Here we search for the biaxial strain in the (001) plane that gives Ba2ScNbO6 (P4/mmm) an in-plane stress of -5.78 GPa, within 0.60 GPa. Each run is a calculation with r2SCAN in GPAW. For this question, the runs are limited to -1.6, -0.8, +0.8 and +1.6 %. Other settings cannot be computed here.

For a start, we try +0.8 %, which gives 2.73 GPa.

The current result is too high. We can use what we know, namely that more stretching needs more tensile stress, to pick -0.8 % as the next setting. It gives -2.85 GPa.

With a straight line through the two latest results, we expect the target near -1.64 %. The nearest setting we have is -1.6 %, and there we get -5.95 GPa.

That meets the target: at -1.6 %, the value is -5.95 GPa. We needed three runs to get here.